Using the unnamed code with PBEsol, the workflow calculates the longitudinal speed of sound of 13 crystals of space group Pm-3m one by one until it finds a value of 5.57 km/s, within 0.10 km/s.

The table below lists the mean nearest-neighbour distance of each candidate, as known from earlier calculations.

```
candidate  mean nearest-neighbour distance (Å)
Ca3NbO4                                   2.31
La3SnO                                    2.70
Ca3VO4                                    2.31
Ta3AlC                                    2.30
Ca3VS4                                    2.73
La3ScN                                    2.75
Zr3HfCN3                                  2.28
Zr3HfN4                                   2.27
Ca3ZnO                                    2.58
La3InN                                    2.74
ZrV3C4                                    2.14
YSc3N                                     2.48
Ca3TaO4                                   2.31
```

Earlier results for crystals of space group Pm-3m indicate that a larger mean nearest-neighbour distance mostly goes with a lower longitudinal speed of sound, and the workflow uses this to choose among the candidates.

The search starts with La3ScN, and the calculation gives 4.22 km/s. With the last result too low, Ca3ZnO is chosen next for its smaller mean nearest-neighbour distance of 2.58 Å. Its calculation gives 5.60 km/s. Ca3ZnO meets the target of 5.57 km/s with 5.60 km/s, after two runs.